Task: among 12 crystals of space group I4mm, find one with a formation energy of -2.33 eV/atom, within 0.09 eV/atom. Each candidate is calculated separately with MACE-MPA-0 in MACE 0.3.16. Earlier calculations give the mean nearest-neighbour distance of each candidate, listed in the table below.

| candidate | mean nearest-neighbour distance (Å) |
|---|---|
| Sr3TiSnO7 | 2.14 |
| BaFe2SbP | 2.49 |
| HfTiGe2O6 | 1.98 |
| LuCo2SiGe | 2.42 |
| CoNiCu | 2.47 |
| TaNb2CN2 | 2.16 |
| Li6PbO5 | 1.99 |
| BaGaNi2Si | 2.54 |
| LaInPdO4 | 2.17 |
| Sr2Mg3InAg2 | 3.10 |
| ScGaInAs3 | 2.67 |
| GdCo2SiGe | 2.45 |

To pick the next candidate, we use a trend seen in earlier results for crystals of space group I4mm: a larger mean nearest-neighbour distance mostly comes with a higher formation energy.

1. First, GdCo2SiGe is calculated, giving -0.71 eV/atom.
2. Too high. A smaller mean nearest-neighbour distance is needed, so HfTiGe2O6 (1.98 Å) is next, giving -2.39 eV/atom.

Since the result lies within the tolerance, the search is over and this crystal is the one sought.